The density of Cs2PtC2 (P-3m1) is to be brought to 4.99 g/cm³, within 0.07 g/cm³, by choosing the share of Cs replaced by K. PBE calculations in the unnamed code are used. Calculations are available only at 0, 25, 50, 75 and 100 %.

At 0 %, the first result is 5.36 g/cm³. A result that is too high at an extreme setting leaves settings on one side only. The search therefore continued with 50 %. This run gave 4.70 g/cm³. A straight line through the last two runs reaches the target at about 28 %. The nearest available setting is 25 %. It gives 5.03 g/cm³. This is within the tolerance, and the search ended.